At which pressure does the lattice parameter a of Ga3Sb2As3N4 (P3m1) come to 3.1389 Å, within 0.0020 Å? Calculations with r2SCAN+rVV10 in VASP are used to answer this. No runs can be made at settings other than 0, 1, 2 and 3 GPa.

The first run, at 0 GPa, gives 3.1534 Å.

The value so far is too high. Since pressure usually shortens the lattice parameters, the next setting is 2 GPa, which gives 3.1305 Å.

A linear estimate based on the last two runs gives roughly 1.3 GPa. The next run uses 1 GPa, nearest to that, and yields 3.1394 Å.

This is within the tolerance, and the search ends here.